### Finding the biaxial strain in the (0001) plane that gives SrCaO2 (R-3m) a set volume per atom

At which biaxial strain in the (0001) plane does SrCaO2 (R-3m) reach a volume per atom of 15.654 Å³, within 0.040 Å³? PBEsol calculations in VASP answer this. Runs can be made at -2, -1, 0, +1 and +2 % only.

A first run at 0 % yields 15.232 Å³.

The value is too low. Since stretching a crystal usually gives it more volume, the next setting is +1 %, which gives 15.440 Å³.

The last two runs, joined by a straight line, point to about +2.0 %. At +2 %, the closest available, the result is 15.646 Å³.

This is within the tolerance of the target, so the search ends.

In order, the runs were as follows.

```
strain (%)  volume per atom (Å³)
0                         15.232
1                         15.440
2                         15.646
```